For Mo4Se7S (P3m1), the biaxial strain in the (0001) plane is sought at which the in-plane stress equals -3.604 GPa within a tolerance of 0.500 GPa. The calculations are done with r2SCAN+D3(BJ) in VASP 6.6.1. Only the settings -2, -1, +1 and +2 % are available for the runs.

The search begins at -2 %, where the result is -5.027 GPa. The current value is too low. It is known that more stretching needs more tensile stress, so the search continues with -1 %, which yields -2.425 GPa. Neither -2 % nor -1 % gives a result within the tolerance, although the target of -3.604 GPa lies between them and they are neighbours among the available settings. The nearer one is -1 %, with -2.425 GPa. By linear interpolation, the target would be reached at about -1.5 %.